For GaAlN2 (P-4m2), which strain along [001] under uniaxial stress gives a band gap of 3.026 eV, to within 0.006 eV? Calculations with revPBE+D3(BJ), run in CP2K 2026.2, will tell us. The runs are restricted to -3, -2, -1 and 0 %, and no other settings can be used.

The first calculation is made at 0 % and gives 2.935 eV. At the extreme setting the value is too low. With no setting further out to try, the search has to continue on the opposite side, and −2 % is the next candidate. Its result is 3.007 eV. The last step went in the right direction but not far enough, so the next run is at −3 %. It gives 3.038 eV. Although 3.026 eV falls between the results for −3 % and −2 %, neither is close enough, and there is no setting between them to try. We therefore report −3 %, at 3.038 eV, as the closest. Interpolating linearly between the two suggests the target would be reached at about −2.6 %.